**Matching a required ionisation energy within a set of films that contain caesium**

This search looked for a crystal among 9 films that contain caesium whose ionisation energy was 8.3 eV to within 0.1 eV. Each candidate was calculated separately with LDA in CP2K 2026.2. All structures used here had been relaxed beforehand with PBE.

The following values of band gap, one per candidate, came from earlier calculations.

```
candidate,crystal structure,film,band gap (eV)
Cs2SnCl6(111),Fm-3m,18.6 Å,2.5
Cs2CaZnBr6(110),Fm-3m,15.7 Å,2.5
CsRbGeF6(110),F-43m,6.4 Å,5.9
CsTlICl(110),P4mm,3.5 Å,2.8
Cs2Rb2Se3S3(010),Cm,8.0 Å,1.1
Cs2HgO2(110),I4/mmm,12.8 Å,1.9
Cs2SnI6(111),Fm-3m,13.9 Å,0.3
Cs6IClO2(11-20),P-6m2,12.2 Å,0.8
Cs2KScCl6(110),Fm-3m,7.8 Å,3.9
```

Earlier results for films that contain caesium showed that those with a larger band gap mostly had a higher ionisation energy. This guided the choice of candidates. Starting with Cs6IClO2(11-20), the result was 2.3 eV. Being too low, the value called for a crystal with a larger band gap. CsRbGeF6(110), at 5.9 eV, was chosen and gave 8.3 eV. This crystal was within the tolerance of the target, and the search ended after two runs.